Which of 11 crystals of space group P6_3/mmc has a density of 6.08 g/cm³, within 0.30 g/cm³? We calculate the density for one candidate at a time, with r2SCAN in VASP 6.6.1.

Known mean atomic masses of the candidates:

```
candidate  mean atomic mass (u)
Bi                       208.98
Hf2O                     124.33
Cd                       112.41
Al                        26.98
RbBr                      82.69
Ti2AlC                    33.68
In                       114.82
NaF                       20.99
Pb                       207.20
CaIn2As2                  83.91
NaH                       12.00
```

Among crystals of space group P6_3/mmc, a higher mean atomic mass has mostly gone with a higher density in earlier results, and the choice follows this.

1. We start with NaF. Its density comes out as 2.40 g/cm³.
2. Below target. The next candidate, RbBr, has a higher mean atomic mass of 82.69 u and gives 2.66 g/cm³.
3. Since the value is too low, we pick Hf2O, whose mean atomic mass is higher at 124.33 u. The result is 13.46 g/cm³.
4. The last two results, joined by a straight line, point to a mean atomic mass near 95.88 u. Among those left, CaIn2As2 at 83.91 u is closest, and it gives 5.17 g/cm³.
5. Too low. We move to a higher mean atomic mass and take Cd (112.41 u), which gives 8.71 g/cm³.

The search has ended without a match. The results so far and the search rule put the wanted mean atomic mass between 83.91 u and 112.41 u, but no untried candidate falls in that range. The closest result came from CaIn2As2, with 5.17 g/cm³.